For Zn5Cd3Se3S5 (Cm), I searched for the strain along [010] under uniaxial stress that gives a band gap of 1.126 eV within 0.004 eV, using calculations with PBE in CP2K. Runs were possible only at -0.8, 0, +0.8 and +1.6 %, so I had to choose from these values.

The first calculation was at -0.8 %, and the result was 1.045 eV.

I began with the extreme setting, but the value it gave was too low. All remaining settings lay on one side of it. With +0.8 % I obtained 1.103 eV.

Using the last two runs for a linear estimate, I expected the target at roughly +1.43 %. At +1.6 %, the closest setting I had, the result was 1.128 eV.

The run at +1.6 % gave 1.128 eV, which is close enough to 1.126 eV. In total I needed three runs.